Which of 9 films with (100) faces has an electron affinity of 1.8 eV within 0.1 eV is determined by HISS calculations in the unnamed code, one candidate at a time. Before the calculations, each structure was relaxed with HSE06. The table lists the band gap of the candidates, taken from earlier calculations.

```
candidate       crystal structure    film  band gap (eV)
AlAgHg2S4(100)              I-42m   5.8 Å          3.559
TeO2(100)              P2_12_12_1   4.3 Å          5.491
Pb3O4(100)                   Pbam  10.2 Å          2.787
Sn2Te5(100)                  C2/m   5.8 Å          1.721
Ag2GeTeS2(100)               Imm2   6.2 Å          1.688
TaZn2N3(100)               Cmc2_1   9.7 Å          4.001
Zn2GaNO2(100)              Cmc2_1   9.6 Å          3.692
Ag3AsS4(100)               Pmn2_1   3.9 Å          3.212
BeAg2SnS4(100)                I-4  11.3 Å          2.924
```

Earlier results for films with (100) faces show that those with a larger band gap mostly have a smaller electron affinity, which guides the choice.

1. The first candidate is BeAg2SnS4(100), with an electron affinity of 3.5 eV.
2. The result is too high. Next is TeO2(100), whose band gap is larger (5.491 eV), giving 1.8 eV.

This is within tolerance of the target, 1.8 eV, so this crystal is the one sought. The search took two runs.